Which of 12 crystals of space group I-4 has a band gap of 2.239 eV, within 0.090 eV? The band gap is calculated with PBE in CP2K 2026.2, one candidate at a time. These calculations use structures previously relaxed with r2SCAN. The candidates and their known mean atomic mass are as follows:

| candidate | mean atomic mass (u) |
|---|---|
| Hf2NbAlO8 | 50 |
| Zr2HfTiO8 | 45 |
| Zn4SiSnO8 | 38 |
| HfTiV4H8 | 31 |
| Sr2WTeO8 | 51 |
| BaSrHfSnO6 | 62 |
| ZrHfTiGeO8 | 43 |
| YHf2TaO8 | 63 |
| LaHf2TaO8 | 67 |
| Zr2NbAlO8 | 36 |
| WPb2TeO8 | 71 |
| LuHf2TaO8 | 70 |

Among crystals of space group I-4, a higher mean atomic mass mostly goes with a larger band gap, according to earlier results. The search uses this.

Calculated first, BaSrHfSnO6 gives 4.096 eV. The value is too high, so Zn4SiSnO8 is tried next for its lower mean atomic mass of 38 u. It gives 1.864 eV. A straight line through the last two results puts the target at a mean atomic mass of about 42 u. Of the crystals left, ZrHfTiGeO8 comes nearest (43 u), and it gives 2.192 eV. That meets the target of 2.239 eV, and the search stops after three runs.